## Adjusting biaxial strain in the (0001) plane to reach a target strain normal to the plane for NbMnAs2 (P-3m1)

Search over biaxial strain in the (0001) plane for NbMnAs2 (P-3m1): the strain normal to the plane should come to 1.05 % within 0.20 %. Calculations: PBEsol, VASP. Runs are limited to -2, -1, +1 and +2 %.

First run at +1 %: -1.08 %.

The value so far is too low. Since a crystal that is stretched in a plane usually gets thinner across it, the next setting is -2 %, which gives 2.15 %.

A straight line through the last two runs reaches the target at about -1.0 %. Nearest available setting: -1 %, giving 1.07 %.

This is within the tolerance, so the search ends.